# Which pressure gives ZrTiSn2O6 (P4mm) the wanted lattice parameter c

At which pressure does the lattice parameter c of ZrTiSn2O6 (P4mm) reach 4.241 Å, within 0.010 Å? We answer this with PET-MAD-S 1.6 calculations in UPET. Only the settings 0, 2, 4 and 8 GPa are available for runs.

We start at 2 GPa and obtain 4.375 Å. The current result is too high, and pressure usually shortens the lattice parameters. The next run therefore uses 4 GPa and yields 4.320 Å. The last two runs, joined by a straight line, point to roughly 6.9 GPa. At 8 GPa, the nearest available setting, the result is 4.247 Å. That is within the tolerance, which ends the search after three runs.